At which strain along [010] under uniaxial stress does the band gap of TaNbO5 (C2/m) reach 1.71 eV, within 0.01 eV? We answer this with BLYP calculations in SIESTA 5.4.2. The geometries used here come from earlier relaxations with PBE. Runs can be performed at -2, -1, 0, +1 and +2 %, but not at any intermediate setting.

Our first run is at -1 % and gives 1.89 eV. That is above the target. A second run, at -2 %, gives 2.00 eV and shows the direction.

Drawing a straight line through the latest two points puts the target near +0.6 %. At +1 %, the closest setting, the result is 1.68 eV. With the target between the values at -1 % and +1 %, we run at 0 % and get 1.71 eV. This matches the target of 1.71 eV within the tolerance, so the search ends.